Among 11 crystals that contain germanium, we seek a crystal whose shear modulus equals 17 GPa to within 4 GPa. Candidates are calculated one after the other with PET-OMat-S, using UPET.

The volume per atom of each candidate is known from earlier calculations and is listed in the following table.

```
candidate      structure  volume per atom (Å³)
V2Si3Ge               C2                13.308
Al2Ga2PdGe           R3m                18.923
NiPdSiGe          Pmn2_1                14.412
Hf2SiGeS2          P-4m2                17.085
Ni2RuGe6           P-3m1                16.230
HfSi4GeN8            I-4                10.963
YCdGe           P6_3/mmc                22.485
CoCu2GeTe4         I-42m                26.659
NiPdSiGe            Pmm2                13.869
V2Mo2Si7Ge            Cm                13.468
CoPtGe      half-Heusler                15.204
```

Earlier results for crystals that contain germanium show that those with a larger volume per atom mostly have a lower shear modulus. This guides the choice of the next candidate. The search begins with Ni2RuGe6. Its shear modulus is 26 GPa. The value lies above the target. Choosing a larger volume per atom, the next candidate is Hf2SiGeS2 at 17.085 Å³, giving 84 GPa. Against the expected tendency, Hf2SiGeS2 lies further from the target than the previous candidate. The volume per atom is thus not the only factor, and the search goes on. Since the value is too high, the search moves to a larger volume per atom and takes CoCu2GeTe4 (26.659 Å³), which yields 14 GPa. The crystal sought has thereby been found, after three runs in total.